Here is how I found the strain along [0001] under uniaxial stress at which Mg3ZnO4 (R-3m) has a volume per atom of 9.766 Å³, to within 0.005 Å³. All runs were done with PBE in VASP 6.6.1. The settings open to us are -0.5, 0, +0.5 and +1 %, and no other values can be run.

The first setting was 0 %, with a result of 9.736 Å³. Since the value was too low and stretching a crystal usually gives it more volume, the sensible next step was +0.5 %. It gave 9.766 Å³. Since this lies within the tolerance, the search was complete after two runs.